Determination of the strain along [001] under uniaxial stress that yields a prescribed band gap in SnPb4Te4Se (Imm2)

For SnPb4Te4Se (Imm2), the strain along [001] under uniaxial stress giving a band gap of 0.327 eV within 0.007 eV is searched for, using PBE as implemented in GPAW. The settings considered here are restricted to -1.2, 0, +1.2 and +2.4 %.

A first calculation at +2.4 % gives 0.462 eV. Since the result at the outermost setting already exceeded the target, only settings on one side were left. The calculation was then repeated with 0 %, which gave 0.423 eV. The previous step fell short in the right direction. The next run is therefore made at −1.2 %, giving 0.329 eV. The target is thus reached within the tolerance, and the search was completed after three runs.